## Search among crystals that contain gallium for a crystal with a given band gap

Aim: a crystal among 11 crystals that contain gallium with a band gap of 1.520 eV, within 0.100 eV. Method: revPBE in GPAW, one candidate at a time. The crystal structures were relaxed beforehand with PBEsol.

The table lists the known mean atomic mass of each candidate.

```
candidate        structure  mean atomic mass (u)
ScAl4Ga2InO12           Pm                  30.0
Sc2Al4GaBN8          I-4m2                  24.4
GaCuSO                P3m1                  45.3
LiGaO2              Pna2_1                  27.2
YAlGaN3                 Cm                  37.9
Ta3V3GaGe               R3                 104.8
AlGa3As2P2              Cm                  56.0
GaSb           zinc blende                  95.7
GaInBN3                 Cm                  39.6
GaIn2AsP2             Imm2                  72.7
Ti2Ga2GeSn            P4mm                  71.1
```

Among crystals that contain gallium, a higher mean atomic mass has mostly gone with a smaller band gap in earlier results. I let this guide my choice.

The first candidate is Ti2Ga2GeSn, which gives 0.000 eV.

The value is below the target. I move to GaInBN3, whose mean atomic mass is lower (39.6 u), and obtain 1.323 eV.

Drawing a straight line through the last two results gives a mean atomic mass of about 34.9 u for the target. Of those left, YAlGaN3 is closest, at 37.9 u. The result is 2.474 eV.

Outcome: no crystal found. The window for the mean atomic mass set by the results and the search rule runs from 37.9 u to 39.6 u, and I have no untried candidate inside it. Closest result: GaInBN3, 1.323 eV.